Using PET-OMat-S in UPET, we search for the biaxial strain in the (0001) plane at which Mn2InNi4Sb (R-3m) has a density of 8.80 g/cm³, to within 0.01 g/cm³. Calculations are available only at -0.5, 0, +0.5 and +1 %.

We begin at 0 %, which gives 8.74 g/cm³. It is known that stretching a crystal usually lowers its density. As the result was too low, the search moved to -0.5 % and obtained 8.80 g/cm³. This value falls within the tolerance, and no further runs are needed.